The question was at which pressure the lattice parameter a of Sr2RuSnO6 (P4/mmm) reached 3.9537 Å, within 0.0030 Å. I answered it with calculations using PBE in VASP. Runs were possible at 0, 2, 4 and 8 GPa and at no other settings.

At 4 GPa, the first result was 3.9835 Å.

With the result too high, I used the fact that pressure usually shortens the lattice parameters to pick the side of the next step. 8 GPa gave 3.9544 Å. That matched the target of 3.9537 Å within the tolerance, so I stopped.